# Determination of the biaxial strain in the (001) plane that yields a prescribed volume per atom in HfSi2SnO8 (Imm2)

At which biaxial strain in the (001) plane does the volume per atom of HfSi2SnO8 (Imm2) come to 9.96 Å³, within 0.02 Å³? This is determined below with PET-OMAD-S in UPET. The settings considered here are restricted to -0.8, 0, +0.8 and +1.6 %.

An initial run is made at 0 % and results in 10.07 Å³. It is known that stretching a crystal usually gives it more volume. With the current value too high, the calculation was therefore repeated at −0.8 %, which yielded 9.96 Å³. The target is thus reached within the tolerance, and the search was completed after two runs.